Find the biaxial strain in the (11-20) plane for which the density of MoN (P6_3/mmc) equals 9.20 g/cm³, within 0.01 g/cm³. The calculations use r2SCAN and run in the unnamed plane-wave code. Only the following settings can be computed: -1.5, -1, -0.5 and 0 %.

We start at 0 %. The result is 9.14 g/cm³.

We have a value that is too low. It is known that stretching a crystal usually lowers its density. This points to -0.5 % as the next setting. That run gives 9.20 g/cm³. This meets the target of 9.20 g/cm³ within the tolerance. The search took two runs.